To locate the uniaxial strain along z that brings the volume per atom of ZnSe (zinc blende) to 23.40 Å³ (tolerance 0.03 Å³), we carried out a series of r2SCAN calculations with the unnamed code. Calculations are available only at the following settings: 0, +0.5, +1, +1.5, +2, +2.5 and +3 %.

The first run, at 0 %, gives 22.73 Å³. It is known that stretching a crystal usually gives it more volume. As the value so far was too low, the search moved to +0.5 %, where the result was 22.85 Å³. From a linear estimate based on the last two runs, the target should be reached near +2.79 %. The run at +3 %, the nearest available setting, gives 23.41 Å³. The result is within the tolerance, so no further runs were required.